## Matching a target maximum atomic spin moment among crystals with the half-Heusler structure

The question is which of 10 crystals with the half-Heusler structure has a maximum atomic spin moment of 0.93 μB, to within 0.10 μB. We answer it with PBE calculations in Quantum ESPRESSO 7.5, one candidate at a time.

The table below lists the mean nearest-neighbour distance of each candidate from earlier calculations.

| candidate | mean nearest-neighbour distance (Å) |
|---|---|
| HfCoSi | 2.505 |
| CuClF | 2.433 |
| MnAuSb | 2.792 |
| MnCoAs | 2.399 |
| MnPdSb | 2.694 |
| MnClF | 2.523 |
| VPtSi | 2.518 |
| MnCoSb | 2.524 |
| MnPtSb | 2.698 |
| NiMoSi | 2.425 |

For crystals with the half-Heusler structure, earlier results link a larger mean nearest-neighbour distance to a larger maximum atomic spin moment in most cases, which directs the search.

1. The search begins with MnPtSb, which yields 3.89 μB.
2. Since the result is too high, the next candidate has a smaller mean nearest-neighbour distance. For CuClF (2.433 Å), we obtain 0.57 μB.
3. Since the result is too low, the next candidate has a larger mean nearest-neighbour distance. For HfCoSi (2.505 Å), we obtain 0.45 μB.
4. For HfCoSi, the value departs from the target instead of approaching it, so mean nearest-neighbour distance only partly guides the choice. We proceed with further candidates. To bring the value up, we select MnCoSb, whose mean nearest-neighbour distance of 2.524 Å is larger, and obtain 3.18 μB.
5. Being above the target, this points to a crystal with a smaller mean nearest-neighbour distance, and VPtSi, at 2.518 Å, yields 0.99 μB.

This crystal is the one sought, and the search ends.